A crystal with a set band gap among crystals that contain chlorine

Among 10 crystals that contain chlorine, one with a band gap of 3.6 eV, within 0.1 eV, is sought. Each candidate gets a separate rVV10 calculation in Quantum ESPRESSO 7.5. Structures come from a prior relaxation with PBE+D3(BJ). Known mean atomic masses of the candidates:

| candidate | structure | mean atomic mass (u) |
|---|---|---|
| MgCl2 | CdI2 type | 31.74 |
| Zr2Br7Cl | P1 | 77.72 |
| Zr2Br5Cl3 | P1 | 68.83 |
| YScCl6 | R3 | 43.32 |
| ScCl3 | R-3 | 37.83 |
| Ti2As3P2Cl3 | Cm | 48.88 |
| ScGaCl6 | R3 | 40.92 |
| ZrCl4 | P2/c | 46.60 |
| ZrHfBr7Cl | P1 | 86.45 |
| ZrHfBr4Cl4 | P2 | 73.11 |

Earlier results for crystals that contain chlorine show that a higher mean atomic mass mostly goes with a smaller band gap. This guides the choice.

The search starts with Ti2As3P2Cl3, which gives 0.0 eV.

The value falls short of the target, which points to a lower mean atomic mass. MgCl2, with 31.74 u, gives 5.4 eV.

The last two results, joined by a straight line, place the target at a mean atomic mass of about 37.45 u. ScCl3, at 37.83 u, is nearest and gives 3.6 eV.

After three runs, ScCl3 gives 3.6 eV, meeting the target.